This section searches 12 films with (100) faces that contain oxygen for an ionisation energy of 8.55 eV, within 0.20 eV. Each candidate is calculated in turn with HSEsol in VASP 6.6.1. These calculations start from structures relaxed with PBEsol.

For each candidate, the band gap is already known from previous calculations. The table collects these values.

| candidate | crystal structure | film | band gap (eV) |
|---|---|---|---|
| TiSiO4(100) | Cmmm | 9.4 Å | 2.2 |
| CuAgO(100) | P4_322 | 8.8 Å | 0.7 |
| BaZnSO(100) | Cmcm | 9.8 Å | 3.2 |
| SnO2(100) | rutile | 7.1 Å | 3.0 |
| SiGeO4(100) | P-42_1m | 4.3 Å | 5.0 |
| TiO2(100) | – | 12 Å, O at the surface | 3.2 |
| SiO2(100) | rutile | 10.5 Å | 6.6 |
| TiGeO4(100) | Pmn2_1 | 5.8 Å | 4.6 |
| LaNbSi2O8(100) | I-4m2 | 10.3 Å | 3.9 |
| HfTiO4(100) | C2 | 4.9 Å | 5.5 |
| Bi2SeO2(100) | I4/mmm | 7.7 Å | 2.1 |
| ZrTiO4(100) | I-4m2 | 5.8 Å | 4.2 |

Within films with (100) faces that contain oxygen, the ionisation energy is mostly higher where the band gap is larger. This rule from earlier results directs the search.

The first candidate is SnO2(100). Its ionisation energy comes out as 9.14 eV.

This is above the target. The next crystal is TiSiO4(100), whose band gap of 2.2 eV is smaller. It gives 8.67 eV.

TiSiO4(100) gives 8.67 eV, close enough to 8.55 eV. No further candidate is needed.